The question is which of 12 crystals of space group I4/mmm that contain oxygen has a volume per atom of 9.9 Å³, within 0.9 Å³. I calculated candidates one at a time using PBE in VASP.

The candidates, with their known mean atomic mass:

```
candidate  mean atomic mass (u)
Hf2NbO2                    96.4
NaAl2O3                    20.8
SbO6                       31.1
Cd4SbO                     97.9
La3O2                      89.7
Tb4WO                     139.3
CsO2                       55.0
SnO3                       41.7
Ge4Sb2O                    78.6
MgO                        20.2
MgNb2O4                    39.2
BaO2                       56.4
```

I chose the next candidate using a trend from earlier results for crystals of space group I4/mmm that contain oxygen: where the mean atomic mass is higher, the volume per atom is mostly larger as well. I began with SbO6 and got 14.1 Å³. Since the result is above the target, I picked MgO, with a lower mean atomic mass of 20.2 u. Its result is 9.6 Å³. This crystal is the match, and the search is finished after two runs.